The search seeks, among 11 crystals of four elements, one with a volume per atom of 15.18 Å³ to within 0.70 Å³, calculating each candidate in turn with SevenNet-l3i5 in SevenNet 0.13.0.

Known values of mean atomic mass for the candidates are as follows.

| candidate | structure | mean atomic mass (u) |
|---|---|---|
| Zn2Al3GaO8 | Cm | 29.24 |
| ZrHf3V2Re6 | P3m1 | 153.82 |
| Ba3HfSn2O9 | P4/mmm | 64.79 |
| Mn2HgTe2Se | P3m1 | 107.44 |
| CsZr2InO6 | P4/mmm | 52.62 |
| Hf2Sn2SeS7 | Cm | 74.82 |
| KScTi2O6 | Amm2 | 27.58 |
| TiAlNiRu | P4mm | 58.65 |
| ScAlGaN3 | Cmmm | 30.61 |
| ZrTi2NbO8 | C222 | 33.99 |
| Al2GaSb2As | Cm | 73.69 |

The choice is guided by earlier results for crystals of four elements, in which the volume per atom is mostly larger where the mean atomic mass is higher. Starting with Hf2Sn2SeS7, the result is 24.45 Å³. To lower the result, KScTi2O6, with a lower mean atomic mass of 27.58 u, is calculated next: 12.36 Å³. The last two results, joined by a straight line, point to a mean atomic mass near 38.60 u. Among those left, ZrTi2NbO8 at 33.99 u is closest, and it gives 13.06 Å³. Since the value is too low, CsZr2InO6 follows, with its higher mean atomic mass of 52.62 u. The result is 14.89 Å³. This crystal meets the criterion, and the search concludes after four runs.